This search addresses the share of Sr replaced by Ba at which SrHg (CsCl type) attains a density of 7.98 g/cm³ (tolerance 0.01 g/cm³), using UPET at the PET-OMAD-S level. The search was confined to the discrete settings 0, 33.3, 66.7 and 100 %.

A value of 8.17 g/cm³ results from the initial calculation at 100 %. The value from the first run at an extreme setting was found to be too high, which left settings on one side only. 33.3 % was taken next and gave 8.03 g/cm³. The target is estimated at roughly 9 % by a straight line through the last two points. The calculation is performed at the nearest available setting, 0 %, giving 7.98 g/cm³. With this value, the target of 7.98 g/cm³ is reached within the tolerance after three runs, and the search was stopped.